## Finding a suitable Debye temperature among crystals with the hcp structure

In this example we search 13 crystals with the hcp structure for one with a Debye temperature of 486.77 K, within 20.00 K. Each candidate's Debye temperature is calculated in turn with r2SCAN in the unnamed code.

From earlier calculations we already know the mean nearest-neighbour distance of each candidate:

\begin{tabular}{lr}
\hline
candidate & mean nearest-neighbour distance (Å) \\
\hline
Os & 2.68 \\
Al & 2.81 \\
Ru & 2.64 \\
Tc & 2.70 \\
Ag & 2.89 \\
Zr & 3.19 \\
Na & 3.76 \\
Ti & 2.87 \\
Lu & 3.40 \\
Be & 2.21 \\
Mg & 3.15 \\
Re & 2.74 \\
Li & 3.09 \\
\hline
\end{tabular}

For crystals with the hcp structure, earlier results suggest that the Debye temperature is mostly lower where the mean nearest-neighbour distance is larger. This is our guide in choosing the next candidate. We start with Re, whose Debye temperature comes out as 398.40 K. Since the value is too low, we look for a smaller mean nearest-neighbour distance. Ru has 2.64 Å, and its result is 573.67 K. Fitting a straight line to the last two results, we expect the target near a mean nearest-neighbour distance of 2.69 Å. We try Os, the nearest remaining candidate at 2.68 Å, and get 482.95 K. That is close enough to the target of 486.77 K, so the search ends with this crystal.